At which biaxial strain in the (11-20) plane does the mean nearest-neighbour distance of CaZnO2 (P3m1) come to 1.979 Å, within 0.001 Å? Calculations with LDA in the unnamed plane-wave code answer this. For this exercise, the available settings are limited to -4.5, -3, -1.5 and 0 %.

At 0 %, the first run gives 1.996 Å. So far the result is too high, and it is known that stretching a crystal usually moves its atoms apart. The search therefore continues with -1.5 % and obtains 1.988 Å. The last two runs, joined by a straight line, point to about -3.2 %. At -3 %, the nearest setting available, the result is 1.982 Å. The last step went the right way but not far enough, so the next run is at -4.5 %. It gives 1.979 Å. This result lies within the tolerance, and the search ends here.